Targeting a given bulk modulus within crystals that contain strontium

Which of 9 crystals that contain strontium has a bulk modulus of 57 GPa within 4 GPa? To answer this, the bulk modulus was calculated candidate by candidate using PBE in VASP 6.6.1.

The candidates and their formation energies, as obtained in earlier calculations, are as follows.

| candidate | structure | formation energy (eV/atom) |
|---|---|---|
| SrMgS2 | R-3m | −1.72 |
| SrGa2P2 | P6_3/mmc | −0.67 |
| BaSr3Cl4F4 | I4mm | −3.26 |
| BaSrMgWO6 | F-43m | −2.74 |
| Sr4H4BrCl3 | I4mm | −1.54 |
| Ba2SrTi3O9 | P3m1 | −3.11 |
| SrLi3ScTe4 | P-43m | −0.99 |
| SrCaSn2O6 | P4/mmm | −2.12 |
| SrCa3S | Pm-3m | −0.70 |

For crystals that contain strontium, earlier results indicate that the bulk modulus tends to be lower when the formation energy is higher. This was used to select the next candidate.

1. The first candidate is SrCa3S, with a bulk modulus of 26 GPa.
2. To raise the result, a candidate with a lower formation energy was selected: Sr4H4BrCl3, with −1.54 eV/atom. It gives 36 GPa.
3. The value lies below the target. SrMgS2, whose formation energy is lower at −1.72 eV/atom, was calculated next and gives 59 GPa.

This crystal meets the criterion, and the search stops here.